## Finding a wanted volume per atom among crystals of space group P6_3mc

The question is which of 10 crystals of space group P6_3mc has a volume per atom of 11.90 Å³, within 0.50 Å³. I calculated the volume per atom for one candidate at a time, with PBE in VASP.

This table lists the known mean atomic mass of every candidate.

```
candidate   mean atomic mass (u)
Zn2GeO3                     41.9
ScVSbP                      62.2
LiYGe                       56.2
MnCr4In                     63.0
ZnSe                        72.2
MgHgSe2                     95.7
ZrCrCo2                     65.3
Ge3C                        57.5
Ho3Sc3MnP4                  73.5
TiSi2C3                     23.3
```

The choice was guided by earlier results for crystals of space group P6_3mc. In those, a higher mean atomic mass mostly came with a larger volume per atom.

The search began with MgHgSe2. That gives 28.83 Å³.

That is too high. So the next candidate has a lower mean atomic mass: Zn2GeO3, at 41.9 u. It gives 13.83 Å³.

The value is too high. Next came TiSi2C3, with a lower mean atomic mass of 23.3 u. That gives 11.38 Å³.

The short answer is that the search found nothing. In total it took three runs. Based on what we computed and on the search rule, the mean atomic mass we need lies between 23.3 u and 41.9 u. I went through the candidates we had not tried yet. None of them has a mean atomic mass in that range. The best we got was 11.38 Å³, for TiSi2C3.